Which of 10 crystals of four elements has a transverse speed of sound of 2.6 km/s, within 0.1 km/s? We answer this by calculating the transverse speed of sound with SevenNet-l3i5 in SevenNet 0.13.0, one candidate after the other. Each candidate's mean atomic mass is known in advance. The values are:

| candidate | structure | mean atomic mass (u) |
|---|---|---|
| Al3BSb3As | R3m | 66 |
| Co4NiCu2Pt | P2/m | 77 |
| In2Cu2SeS3 | C2 | 66 |
| LiScTaS4 | P2/m | 52 |
| Al2In2Sb3P | Pmm2 | 85 |
| Mg4HfSnO8 | P2/m | 37 |
| Sr2SiGeO6 | Pmma | 37 |
| ScAlInN3 | C2/m | 38 |
| ZnCdCu2O4 | Pm | 46 |
| Sr3Cu2PbO6 | P-1 | 58 |

In earlier results for crystals of four elements, the transverse speed of sound has mostly been lower where the mean atomic mass is higher, so the mean atomic mass serves as a guide for picking candidates.

The first candidate is Al3BSb3As, and its transverse speed of sound comes out as 2.4 km/s. The target lies above this result, so the search continues with Sr3Cu2PbO6, which has a lower mean atomic mass of 58 u. It yields 2.6 km/s. Since this matches 2.6 km/s within the tolerance, the search ends with this crystal.